### A target formation energy among crystals that contain nickel

We seek, among 11 crystals that contain nickel, a crystal whose formation energy is −0.479 eV/atom, to within 0.030 eV/atom. Candidates are calculated one after another with PBE in the unnamed plane-wave code.

The mean atomic mass of every candidate is already known. The table lists it.

| candidate | structure | mean atomic mass (u) |
|---|---|---|
| Co2NiPtP2 | P-62m | 72 |
| NiPtTe2 | P-3m1 | 127 |
| NbNiMo2 | Heusler | 86 |
| Co5Ni3Si2Ge2 | Pmm2 | 56 |
| NiCu3Ir4 | P2 | 127 |
| CdNi3Ge4O8 | Pm | 44 |
| Ni2WSb | Heusler | 106 |
| Ni3PtGe4 | Pm | 83 |
| Ni3Sb | R-3m | 74 |
| FeCo7Ni8 | Fmmm | 59 |
| In4NiAg | I422 | 104 |

Earlier results for crystals that contain nickel show that those with a higher mean atomic mass mostly have a higher formation energy. This trend guides the choice of the next candidate.

The first candidate is NbNiMo2. Its formation energy comes out as 0.212 eV/atom. The value lies above the target. A lower mean atomic mass is called for, and CdNi3Ge4O8, at 44 u, gives −0.779 eV/atom. The straight line through the previous two results points to a mean atomic mass of about 57 u. The nearest candidate left is Co5Ni3Si2Ge2, whose mean atomic mass is 56 u. The result is −0.285 eV/atom. After three runs, the search has not found the wanted crystal. The results and the guiding rule place its mean atomic mass between 44 u and 56 u, with −0.479 eV/atom as the aim. No untried candidate falls in this interval. The nearest value came from Co5Ni3Si2Ge2, with −0.285 eV/atom.